Selection among films with (001) faces by ionisation energy

This memo records a search among 10 films with (001) faces for an ionisation energy of 9.796 eV within 0.100 eV, calculating one candidate at a time with r2SCAN in VASP 6.6.1. Mean nearest-neighbour distance for each candidate, from earlier calculations:

```
candidate    crystal structure    film  mean nearest-neighbour distance (Å)
NaBF4(001)                Cmcm  13.8 Å                                 1.55
NaSbO2(001)               C2/c   8.7 Å                                 2.04
TaFeO4(001)             P2_1/c   7.6 Å                                 1.92
NaBrO3(001)              P2_13  10.0 Å                                 1.80
Sb2O3(001)                Pccn   8.1 Å                                 1.99
PdF2(001)               rutile   3.5 Å                                 1.93
CaI2(001)                 Pnnm   4.5 Å                                 3.04
SiO2(001)               rutile  12.1 Å                                 1.72
SiGeO4(001)            P-42_1m  16.7 Å                                 1.79
GeO2(001)             P4_12_12   9.0 Å                                 1.72
```

Within films with (001) faces, earlier results link a larger mean nearest-neighbour distance to a lower ionisation energy in most cases. The selection relies on this.

The first candidate is PdF2(001), with an ionisation energy of 5.687 eV. Since the value falls short of the target, SiO2(001) is chosen next for its smaller mean nearest-neighbour distance of 1.72 Å. Result: 6.948 eV. The result is below the target, so the next candidate has a smaller mean nearest-neighbour distance: NaBF4(001), at 1.55 Å. It gives 9.769 eV. This is the crystal sought, and the search ends.